We look for a crystal with a formation energy of -0.6098 eV/atom, within 0.0400 eV/atom, among 11 crystals that contain molybdenum. Candidates are calculated one at a time with r2SCAN, using the unnamed plane-wave code. From earlier calculations, the mean nearest-neighbour distance is already known for each candidate. The values are as follows.

```
candidate              mean nearest-neighbour distance (Å)
Nb2Mo3 (C2/m)                                        2.750
HfTi2Mo3N6 (P3m1)                                    2.139
TaWMo2N4 (Amm2)                                      2.174
WMoSn2O10 (Pm)                                       1.840
Zr2WMoSi4Ge4 (Pmc2_1)                                2.732
TaPt2Mo5 (P-4m2)                                     2.559
HfVMo2 (P2/m)                                        2.671
Ti3Mo3C2N4 (P-3m1)                                   2.161
Nb2V3Mo (R-3m)                                       2.681
Al3Mo (Cu3Au type)                                   2.774
Ti2AlMo (Heusler)                                    2.743
```

The selection is guided by a trend seen in earlier results for crystals that contain molybdenum: a larger mean nearest-neighbour distance mostly comes with a higher formation energy.

Starting with HfVMo2, the calculated formation energy is 0.0573 eV/atom. Since the value is too high, the next choice is TaWMo2N4, with a smaller mean nearest-neighbour distance of 2.174 Å. The result is -0.5956 eV/atom. With this result, the search for a crystal near -0.6098 eV/atom is complete.